# Searching among crystals of three elements for a wanted effective electron mass

Target: an effective electron mass of 0.27 mₑ, with a tolerance of 0.05 mₑ. Candidates: 12 crystals of three elements. Each is calculated in turn with PBEsol in Quantum ESPRESSO.

We start from the band gap of each candidate, known from earlier calculations:

\begin{tabular}{lrr}
\hline
candidate & structure & band gap (eV) \\
\hline
MgCd2Te3 & I-4m2 & 1.14 \\
YIn3O6 & R3 & 2.00 \\
Zn2TeSe & P3m1 & 0.45 \\
ZnCd7Se8 & P3m1 & 0.51 \\
Na2LiF3 & Immm & 6.56 \\
ZrSiO4 & P2\_1 & 2.39 \\
K4HF3 & Pm-3m & 4.11 \\
Ge5SnN8 & I-4 & 1.35 \\
Ge2SiN4 & Cc & 2.59 \\
K3SbO3 & I-43m & 3.03 \\
ZnBe2F6 & C222 & 5.98 \\
ZnIn2S4 & spinel & 1.28 \\
\hline
\end{tabular}

Earlier results for crystals of three elements point to a trend. A larger band gap mostly comes with a larger effective electron mass, so we pick candidates accordingly. The first candidate is Na2LiF3, with an effective electron mass of 0.62 mₑ. The value is above the target. A smaller band gap is therefore sought, and ZnBe2F6 (5.98 eV) is calculated next, giving 0.79 mₑ. With ZnBe2F6, the value moved the wrong way despite the guide, which shows that the band gap does not decide everything. We carry on. To lower the result, a crystal with a smaller band gap is selected: K4HF3 (4.11 eV). Its calculation yields 0.93 mₑ. K4HF3 does not follow the rule of thumb: its result lies further from the target. Other things besides the band gap matter, and the search continues. Being too high, the value calls for a smaller band gap. For YIn3O6, with 2.00 eV, the result is 0.26 mₑ. The value is within the tolerance, so the search ends with this crystal after four runs.